A target band gap among crystals of four elements

One of 14 crystals of four elements is to be found whose band gap is 0.957 eV, to within 0.100 eV. r2SCAN calculations in the unnamed plane-wave code treat one candidate at a time.

Known formation energies of the candidates, from earlier calculations:

| candidate | formation energy (eV/atom) |
|---|---|
| Ti2NbSi4Ge2 (C222) | −0.4620 |
| Cd5Hg2Te6Se (Imm2) | −0.4814 |
| MgZn3Se2S2 (C2) | −1.0687 |
| YV2GaO8 (I-4) | −2.6568 |
| CdSiAsP (I2_12_12_1) | −0.2431 |
| LuYSc2O6 (Imm2) | −3.7750 |
| TiRu2MoN4 (P3m1) | −0.2102 |
| Si3Ge2PbC2 (P3m1) | 0.2240 |
| YSc2In3N6 (I4mm) | −0.9791 |
| Cd4Cu4AsP3 (P-43m) | 0.0362 |
| La2BeSb2S (P-6m2) | −0.8709 |
| TaAgPtRu (F-43m) | −0.1841 |
| Ba2ZnWO6 (Fm-3m) | −2.7049 |
| TiWCO (R3m) | −1.1910 |

In earlier results for crystals of four elements, formation energies and band gaps mostly move in opposite directions. A higher formation energy thus suggests a smaller band gap. For Cd5Hg2Te6Se, the first candidate, the band gap is 0.549 eV. Too low, so next a crystal with a lower formation energy: La2BeSb2S, at −0.8709 eV/atom. It gives 0.514 eV. Against the rule of thumb, the result for La2BeSb2S lies further from the target. Formation energy alone does not decide the outcome, and the search goes on. To raise the result, the next crystal has a lower formation energy: MgZn3Se2S2, −1.0687 eV/atom, giving 2.533 eV. The result is above the target. A higher formation energy is needed, so YSc2In3N6 (−0.9791 eV/atom) comes next and gives 0.999 eV. This crystal meets the target 0.957 eV, and the search ends.